### Finding the strain along [010] under uniaxial stress at which Si3Sn2C5 (Cm) reaches the wanted uniaxial stress

We want to know at which strain along [010] under uniaxial stress the uniaxial stress of Si3Sn2C5 (Cm) comes to −6.7 GPa, give or take 0.7 GPa. The calculations were done with MACE-MPA-0 in MACE. Keep in mind that we can run it at -2.4, -1.2, +1.2 and +2.4 %, and at no other setting.

The first run, at −1.2 %, gave −3.4 GPa. The value so far is too high. Since more stretching needs more tensile stress, the next setting belongs on the side that corrects this, so I tried −2.4 %, which gives −7.0 GPa. This result is close enough to −6.7 GPa, so no further runs are needed. The search took two runs in total.